The task is to find, among 10 crystals that contain gallium, a crystal with a formation energy of -0.727 eV/atom to within 0.050 eV/atom. Each candidate is calculated in turn with PBEsol in VASP. For each candidate, the volume per atom has already been calculated, and these values are collected in the following table.

| candidate | structure | volume per atom (Å³) |
|---|---|---|
| Mn4Ga5Ni | P4/mmm | 12.582 |
| Ga2In2BiAs3 | P3m1 | 27.554 |
| LaGa3Rh | I4mm | 19.292 |
| Ga2In2Bi3As | Pmm2 | 32.232 |
| ScGaO3 | R-3c | 11.525 |
| YGaInSb3 | C2/m | 25.767 |
| Sc3Al4GaN8 | Cm | 11.844 |
| AlGa6Sb7 | Imm2 | 28.664 |
| Al3Ga2SbAs4 | I-4m2 | 24.065 |
| AlGa4Sb3P2 | R3m | 25.250 |

The choice of candidates was guided by earlier results for crystals that contain gallium, in which a larger volume per atom mostly came with a higher formation energy.

The search starts with AlGa6Sb7, for which the formation energy is -0.117 eV/atom.

Since the result lies above the target, we turn to a crystal with a smaller volume per atom, namely AlGa4Sb3P2 (25.250 Å³), which yields -0.151 eV/atom.

This is too high, so a crystal with a smaller volume per atom comes next: LaGa3Rh, whose volume per atom is 19.292 Å³. It gives -0.714 eV/atom.

After three runs, LaGa3Rh gives -0.714 eV/atom, which meets the target of -0.727 eV/atom.